Calculations with PET-OMat-S in UPET 0.3.1 are used to find, among 11 crystals that contain selenium, a crystal with a longitudinal speed of sound of 3.095 km/s, within 0.060 km/s. The candidates are treated one at a time.

The mean atomic mass of each candidate is already known and is listed in the following table.

```
candidate        structure  mean atomic mass (u)
MgCd5Te5Se              Cm                 108.6
Ag4TeSe3S2              Cm                  86.0
MgZnCd2Se4              Cm                  78.8
Cd3Hg3Te5Se           P3m1                 138.0
CaScBiTe2Se2          P2/m                 101.0
Mg5Se4S                R3m                  46.9
Cd6TeSe3S2              P2                  91.9
Ba4Y2ScAlSe10           Cm                  88.3
MnCd4Te4Se             R3m                 109.4
MgZn2Se2S           Cmc2_1                  57.5
CdSe           zinc blende                  95.7
```

In selecting candidates, use is made of the observation, based on earlier results for crystals that contain selenium, that a higher mean atomic mass is mostly associated with a lower longitudinal speed of sound.

The calculation for MgZn2Se2S, taken first, gives 4.638 km/s. This value is too high, so a crystal with a higher mean atomic mass is considered next: MgCd5Te5Se, whose mean atomic mass is 108.6 u. It gives 3.225 km/s. Linear estimation from the two latest results indicates a mean atomic mass of about 113.3 u. Of those remaining, MnCd4Te4Se (109.4 u) is the nearest, and it gives 3.213 km/s. Since the result exceeds the target, the next candidate is chosen with a higher mean atomic mass. This is Cd3Hg3Te5Se, with a mean atomic mass of 138.0 u, and its calculation yields 2.826 km/s. The search ends here without success. On the basis of the results so far and the rule that directed the search, the wanted crystal would have a mean atomic mass between 109.4 u and 138.0 u. Among the candidates not yet tried, none lies in this interval. The closest value reached was MnCd4Te4Se's, 3.213 km/s.